A bulk modulus of 260.3 GPa, within 6.0 GPa, is to be found among 13 crystals that contain hafnium. Calculations with SevenNet-0 in SevenNet 0.13.0 are carried out for one candidate at a time. The table below lists the volume per atom of the candidates, as obtained in earlier calculations.

```
candidate            volume per atom (Å³)
HfNb2VN4 (P2/m)                      10.7
BaHfO2 (R3m)                         20.5
Hf2Cu3 (P4/nmm)                      16.0
Hf3Si3N8 (C2)                        11.8
Ba3ZrHf2O9 (P4/mmm)                  15.0
Zr4Hf2CN5 (P3m1)                     12.2
HfSiSn2O8 (P2)                       11.2
BaHfO2F2 (R3m)                       14.9
Hf4Ni4Si3Pb (P-43m)                  17.2
HfTiTaCo9 (P4mm)                     12.2
BaSrHfTiO6 (Pmm2)                    13.8
HfNbO4 (Pc)                          11.2
Zr2Hf3N5 (C2/m)                      11.9
```

Earlier results for crystals that contain hafnium show that those with a larger volume per atom mostly have a lower bulk modulus. This is used to guide the choice of candidates.

For the first candidate, BaHfO2, the calculation gives 78.8 GPa.

A crystal with a smaller volume per atom is needed because the last value is too low. The choice falls on Zr4Hf2CN5 (volume per atom 12.2 Å³), which gives 257.7 GPa.

With this, the crystal that was sought has been found.